We want the strain along [1-100] under uniaxial stress at which WMoTeSe3 (P3m1) has a band gap of 0.453 eV, give or take 0.008 eV. I used PBEsol in GPAW 26.7.0 to find it. Before these calculations, the structures were relaxed with rev-vdW-DF2. The settings available to me are -4.5, -3, -1.5 and 0 %, and nothing in between.

Starting at −3 %, I got 0.479 eV. That lies above the target. A second run at −1.5 % was needed to find the direction. It gives 0.451 eV. That is close enough to the target of 0.453 eV, and I stopped there. For exactly 0.453 eV, interpolation between the runs gives about −1.61 %.